# Biaxial strain in the (0001) plane as a control on the in-plane stress of BeO (wurtzite)

The study seeks the biaxial strain in the (0001) plane at which BeO (wurtzite) has an in-plane stress of 5.3 GPa, within 0.5 GPa. We run r2SCAN in GPAW to find it. Runs are available at -1, -0.5, +0.5 and +1 % and at no other setting.

A first calculation at -0.5 % gives -2.8 GPa. It is known that more stretching needs more tensile stress. As the present result is too low, the search continues with +0.5 % and finds 2.7 GPa. The linear estimate from the last two runs points to about +0.97 %, so we run at +1 %, the closest available setting. It yields 5.2 GPa. This falls inside the tolerance, and no further run is needed.

We collect all runs in the following table, in the order in which they are made.

```
strain (%)  in-plane stress (GPa)
-0.5                         -2.8
0.5                           2.7
1                             5.2
```